This section describes a search for the biaxial strain in the (0001) plane that brings the band gap of InAlN2 (P3m1) to 1.902 eV, with a tolerance of 0.003 eV. All runs use G0W0@PBE in VASP. The crystal structures used here had been relaxed beforehand with PBEsol. No setting other than -1.6, -0.8, 0, +0.8 and +1.6 % can be used in a run.

A first calculation at 0 % yields 1.878 eV. This value is below the target. Since the direction of the required change cannot be inferred from a single run, a second run is made at −0.8 %, which gives 1.849 eV. A linear estimate places the target at about +0.66 %. Since +0.8 % is the nearest setting available, the next run is made there, with a result of 1.896 eV. The value moved toward the target without reaching it. The setting is therefore advanced further, to +1.6 %, where 1.903 eV is obtained. The target is thereby met within the tolerance, so no further runs are made.